The aim here is to find the biaxial strain in the (001) plane at which Y2Sc3N5 (C2/m) attains a density of 5.009 g/cm³, to within 0.010 g/cm³. The density is computed with PBE in GPAW. No settings other than -1.5, -0.75, 0, +0.75 and +1.5 % were considered in the runs.

The search opens with a run at -0.75 %, which gives 5.039 g/cm³. The current value is too high, and the physics offers a clear guide here: stretching a crystal usually lowers its density. Following this, the search turns to 0 %, where the value is 4.984 g/cm³. It is not possible to reach 5.009 g/cm³ within the tolerance with the available settings. The two neighbouring settings -0.75 % and 0 % give results on either side of it, the closer being 0 % at 4.984 g/cm³. Taking a straight line between them, the target would correspond to about -0.34 %.